I ran PBEsol in VASP to find the pressure at which TaB2 (P6/mmm) reaches a lattice parameter a of 3.0759 Å. The tolerance was 0.0008 Å. At the moment the only settings I can compute are 0, 2, 4 and 6 GPa.

Starting at 0 GPa, I got 3.0878 Å.

The current value is too high. The relevant fact here is that pressure usually shortens the lattice parameters. Following it, the next setting is 2 GPa. That run gives 3.0820 Å.

A linear estimate through the last two runs points to about 4.1 GPa. 4 GPa is the nearest setting available, and it gives 3.0764 Å.

That is close enough to the target of 3.0759 Å, and I stopped there.